Let me now determine at which pressure the lattice parameter a of La2MnAlO6 (P4/mmm) equals 3.83 Å to within 0.01 Å. I calculate it with CHGNet 0.3.0, running the chgnet package. My calculations are limited to the following settings: 0, 4, 8 and 12 GPa.

At 0 GPa I obtain 3.85 Å. I have a value that is too high. Because pressure usually shortens the lattice parameters, the next setting to try is 8 GPa, and it yields 3.80 Å.

From a straight line through the two latest points I estimate about 3.2 GPa. So I run at 4 GPa, the nearest setting available, and find 3.83 Å. That is within the tolerance, so I stop here.